Which of 9 crystals of space group C2 has a formation energy of 0.16 eV/atom, within 0.04 eV/atom? To answer this, the formation energy was calculated for one candidate at a time with PBEsol in the unnamed plane-wave code. Listed below is the volume per atom for each candidate, as known from earlier calculations.

<table>
<tr><th>candidate</th><th>volume per atom (Å³)</th></tr>
<tr><td>Ti2Si3Ge</td><td>14.2</td></tr>
<tr><td>AlGa2In3Sb6</td><td>31.6</td></tr>
<tr><td>ZrSi5Ge6</td><td>22.5</td></tr>
<tr><td>Al2Ga2InSb4As</td><td>28.6</td></tr>
<tr><td>HfZnSi2O7</td><td>11.5</td></tr>
<tr><td>KCuH2O2</td><td>13.9</td></tr>
<tr><td>Ag3Au2Pt</td><td>16.4</td></tr>
<tr><td>Zn5Te2S3</td><td>22.3</td></tr>
<tr><td>ZrTiSi2Ge2</td><td>15.8</td></tr>
</table>

Earlier results for crystals of space group C2 show that those with a larger volume per atom mostly have a higher formation energy. This trend guided the choice of candidates. Calculation starts with KCuH2O2, which gives −0.98 eV/atom. Since the value falls short, a candidate with a larger volume per atom comes next. That is ZrSi5Ge6 (22.5 Å³), which gives 0.17 eV/atom. This crystal is therefore the one sought, and the search ends here.